Using PBEsol in the unnamed code, we search for the share of As replaced by N that brings the lattice parameter c of Ga3In2As5 (C2) to 9.13 Å, accepting any result within 0.09 Å. Only the settings 0, 40, 60, 80 and 100 % are available for runs.

The first run, at 40 %, gives 8.38 Å. The result falls short of the target, but one run alone cannot show which way to move. We therefore ran 80 %, which gives 7.66 Å. The direction was wrong. On the other side, at 0 %, the result is 9.19 Å. That result falls inside the tolerance, and the search ends after three runs.

Here is the full list of runs described in this section, in the order in which they were carried out.

<table>
<tr><th>share replaced (%)</th><th>c (Å)</th></tr>
<tr><td>40</td><td>8.38</td></tr>
<tr><td>80</td><td>7.66</td></tr>
<tr><td>0</td><td>9.19</td></tr>
</table>